Which of these 13 crystals of three elements reaches a transverse speed of sound of 6.151 km/s, to within 0.200 km/s? To find out, we run PET-OMAD-S calculations in UPET 0.3.1, one crystal after another.

To guide the choice, here is the known mean atomic mass of each candidate.

```
candidate  structure  mean atomic mass (u)
Si7SnC8           Pm                    26
Ag2BrCl       P4/mmm                    83
Ta4AsP3           C2                   111
Sr2RuH6        Fm-3m                    31
NaAlSi        P4/nmm                    26
Al3InN4       I4/mmm                    31
LaPdPb2       P4/mmm                   165
Pd6SiGe2         P-6                    90
InAg3Au          R3m                   127
W3Si5Ge           Cm                    85
Zn6Te5S         P31m                    89
Al3InAs4       P-43m                    62
BaPdAs         P-6m2                   106
```

For crystals of three elements, earlier calculations suggest that as mean atomic mass rises, transverse speed of sound tends to fall. The choice of the next candidate follows this trend.

The first candidate is Zn6Te5S, and its transverse speed of sound comes out at 2.075 km/s.

We need to go up, so we try Si7SnC8, whose mean atomic mass of 26 u is lower. The calculation gives 6.268 km/s.

The result lies within the tolerance, which makes this crystal the answer.